## Matching a wanted density in Ga2In2Se3S (P3m1) by changing the pressure

For Ga2In2Se3S (P3m1), I look for the pressure at which the density comes to 5.26 g/cm³, within 0.01 g/cm³, using PBE+D3(BJ) in GPAW. I can run the calculations at 0, 0.5, 1 and 2 GPa and at no other settings.

At 0 GPa, the first run comes out at 5.09 g/cm³. At this point the result is too low, and pressure raises the density. That points to 0.5 GPa, and the run there gives 5.18 g/cm³.

From the last two runs, a linear estimate gives about 0.94 GPa. The nearest available setting is 1 GPa, and there I get 5.25 g/cm³. So 1 GPa does it, with 5.25 g/cm³, after three runs.